### Screening crystals of space group Pm-3n for a required density

Using PBE in VASP, we calculate the density of 11 crystals of space group Pm-3n one by one until we find a value within 0.3 g/cm³ of 11.6 g/cm³. The mean atomic mass is already known for every candidate and is listed below.

```
candidate  mean atomic mass (u)
Ni3O                      48.02
Hf3H                     134.12
Si                        28.09
Be3Cl                     15.62
GeCl3                     44.75
Nb3Sn                     99.36
BP                        20.89
Cu                        63.55
AlAs3                     62.94
Sn3Te                    120.93
Zn3Al                     55.78
```

For crystals of space group Pm-3n, previous results indicate that the density mostly rises with the mean atomic mass: a higher mean atomic mass tends to mean a higher density. The choice of candidate follows this trend.

The first candidate is Be3Cl, and its density comes out at 2.1 g/cm³. Since the value is too low, the next choice is Hf3H, whose mean atomic mass of 134.12 u is higher. It yields 11.7 g/cm³. That result is within the tolerance, so this crystal is the one sought.